Sought is the one among 12 crystals of two elements whose mean nearest-neighbour distance equals 3.39 Å within 0.05 Å. Each candidate is calculated in turn with r2SCAN+rVV10 using VASP 6.6.1.

For each candidate, the table gives the known mean atomic mass.

```
candidate   structure  mean atomic mass (u)
TlF         rock salt                111.69
GaNi3      Cu3Au type                 61.45
TiS           WC type                 39.96
PbTe        CsCl type                167.40
ZrRh3      Cu3Au type                 99.99
TiS2           P6_3mc                 37.33
ZrIr3      Cu3Au type                166.97
Nb3Cu            Cmmm                 85.57
CdI2        CdI2 type                122.07
IrRu          WC type                146.64
BN            WC type                 12.41
NiO2           rutile                 30.23
```

Guiding the choice is a trend seen in earlier results for crystals of two elements: a higher mean atomic mass mostly goes with a larger mean nearest-neighbour distance.

The first candidate is ZrRh3, with a mean nearest-neighbour distance of 2.77 Å.

The next candidate, PbTe, has a higher mean atomic mass (167.40 u), as the last result was too low. It gives 3.42 Å.

Since the result falls within the tolerance of the target, this crystal is the answer and the search ends.